Which biaxial strain in the (010) plane brings Sr2Hf2SiCl5 (Immm) to the wanted volume per atom

To find the biaxial strain in the (010) plane at which the volume per atom of Sr2Hf2SiCl5 (Immm) comes to 23.363 Å³ (within 0.020 Å³), I did a series of PBEsol calculations with GPAW 26.7.0. For the setting itself, the options are limited to -0.5, 0, +0.5 and +1 %.

The run at +0.5 % came first, with 23.667 Å³. With the current value too high, and given that stretching a crystal usually gives it more volume, the sensible next step was −0.5 %. It produced 23.358 Å³. With that, the target of 23.363 Å³ is met within the tolerance, and the search is done.